For 11 crystals of three elements, the question is which one has a minimum direct gap of 1.347 eV, give or take 0.200 eV. The minimum direct gap of each candidate is calculated in turn with HSE06 in VASP 6.6.1.

Earlier calculations give the volume per atom for every candidate, as listed here.

| candidate | structure | volume per atom (Å³) |
|---|---|---|
| ZrSiO4 | I4_1/amd | 10.887 |
| ZrGeO4 | I4_1/a | 10.397 |
| Li6I3N | P-3m1 | 19.683 |
| InBiO3 | Cm | 16.412 |
| VInO4 | I4_1/a | 10.966 |
| LaAgO2 | P6_3/mmc | 19.384 |
| MgPbP2 | I-42d | 26.204 |
| MgIn2O4 | spinel | 12.762 |
| CaTiO3 | I4/mcm | 11.145 |
| KNbO3 | cubic perovskite | 12.611 |
| W3MoO12 | I4mm | 13.916 |

Guided by earlier results for crystals of three elements, the search assumes that a larger volume per atom mostly means a smaller minimum direct gap.

A first calculation for VInO4 yields a minimum direct gap of 3.347 eV. Since the value is above the target, a candidate with a larger volume per atom is chosen: InBiO3, at 16.412 Å³. Its result is 4.622 eV. This does not fit the rule of thumb: the result for InBiO3 is further from the target, showing that volume per atom alone does not settle it. The search continues. With the result too high, MgPbP2 follows, having a larger volume per atom of 26.204 Å³. It gives 1.147 eV. With this result, the search has found its crystal.